# Search for a given density among crystals that contain niobium

Which of 15 crystals that contain niobium has a density of 4.6 g/cm³, within a tolerance of 0.3 g/cm³? To answer this, the density is computed for each candidate in turn with r2SCAN in the unnamed code. Each candidate's mean atomic mass has been determined previously and is shown below.

```
candidate    structure  mean atomic mass (u)
K3Ta2NbO9       P4/mmm                    48
NbAlWC           P-6m2                    79
Ti2NbMoN2         Imm2                    52
Zr3NbSi4          Pmmm                    60
LiNb2O5           Cmmm                    34
NbVC2             R-3m                    42
TaNbRu2         P4/mmm                   119
CsCa2Nb3O10     P4/mmm                    41
Ta3Nb2          I4/mmm                   146
NbO2              C2/m                    42
NbAlRh2         P4/mmm                    81
ZrNb3N4          P-6m2                    53
NbMoAs4           P2/m                    81
HfNbC2        I4_1/amd                    74
NbSi2             Fddd                    50
```

Earlier results for crystals that contain niobium show that those with a higher mean atomic mass mostly have a higher density, and this tendency guides the choice of candidates.

The first calculation concerns HfNbC2 and yields a density of 10.4 g/cm³.

The value lies above the target. The next candidate is therefore LiNb2O5, with a lower mean atomic mass of 34 u, and its calculation yields 4.7 g/cm³.

This crystal is therefore the one sought, and the search concludes.